This section records a search among 11 crystals that contain niobium for one with a bulk modulus of 298 GPa, with a tolerance of 8 GPa. Candidates are calculated one after another with PET-OMat-S using UPET.

Previous calculations give the mean nearest-neighbour distance for each of the candidates. These values are set out in the table that follows.

```
candidate          mean nearest-neighbour distance (Å)
Ba2YNbO6 (Fm-3m)                                  2.25
TiNb2MoN4 (P3m1)                                  2.19
Ta3Nb2C5 (R-3m)                                   2.24
TaNbWC3 (P3m1)                                    2.21
ZrTiNb2N4 (R3m)                                   2.20
Nb3V3Mn2 (R3m)                                    2.61
NbMo2CN2 (P3m1)                                   2.18
ZrNb2Ga9 (C2/m)                                   2.71
TiNbSi2 (Immm)                                    2.59
NbAl2Ru (I-4m2)                                   2.79
HfNbAl3C4 (P-6m2)                                 2.08
```

Among crystals that contain niobium, a larger mean nearest-neighbour distance has mostly gone with a lower bulk modulus in earlier results, and the choice of candidates is guided by this. The first calculation, for NbMo2CN2, yields 330 GPa. The result is above the target, which points to a crystal with a larger mean nearest-neighbour distance. Ba2YNbO6, whose mean nearest-neighbour distance is 2.25 Å, gives 133 GPa. A linear estimate based on the last two results puts the required mean nearest-neighbour distance at about 2.19 Å. The nearest candidate left is TiNb2MoN4, with 2.19 Å, and the calculation gives 301 GPa. Being within the tolerance, this crystal satisfies the search, and no further candidates are examined.